Strain along [001] under uniaxial stress and the band gap of GaP (zinc blende)

At which strain along [001] under uniaxial stress does the band gap of GaP (zinc blende) come to 2.24 eV, within 0.01 eV? The question is addressed by calculations with GLLB-SC, carried out in GPAW 26.7.0. Structural relaxation preceded the calculations and was carried out with PBEsol. Because the runs were restricted to 0, +1.2, +2.4 and +3.6 %, intermediate settings are not considered here.

The first run, at 0 %, gives 2.52 eV. Because the opening run at the extreme end of the range already produced a value above the target, the search could move in one direction only. At +1.2 % the result was 2.43 eV. According to a linear estimate from the last two runs, the target lies at about +3.7 %. A run at the nearest available setting, +3.6 %, gives 2.24 eV. The result is close enough to the target value of 2.24 eV, so the search ends after three runs.